To see where the lattice parameter b of CdSnAs2 (I-42d) comes to 8.66 Å within 0.01 Å, I varied the share of Sn replaced by Ge and calculated each case with MS-PBEl in VASP. I can't choose the setting freely. The runs can be done at 0, 25, 50, 75 and 100 % and at no other values.

I started at 50 % and got 8.62 Å. The value was below the target. Since a single run doesn't show the direction, I made a second one at 100 %, which gave 8.47 Å. A linear estimate from the two latest runs gives about 37 %. The nearest available setting is 25 %, and there the result was 8.69 Å. I could not find a setting within the tolerance. The target, 8.66 Å, lies between what I got for 25 % and for 50 %, which are next to each other in the list. 25 % is closer, with 8.69 Å, and linear interpolation suggests the target would be reached near 36 %.